The in-plane stress of Sc2Ge2O7 (C2/m) is to be brought to 3.95 GPa, within 0.80 GPa, by adjusting the biaxial strain in the (100) plane. Each setting is calculated with rigid-ion Morse using LAMMPS. Calculations are available only at the following settings: -3, -1.5, +1.5 and +3 %.

The search begins at +3 %, which gives 7.32 GPa. The next run uses -1.5 % and gives -4.01 GPa. This choice follows from the value so far being too high, since more stretching needs more tensile stress.

On a straight line through the two latest runs, the target falls at about +1.7 %. At +1.5 %, the nearest setting, the value is 3.83 GPa. As this falls within the tolerance, the search is complete.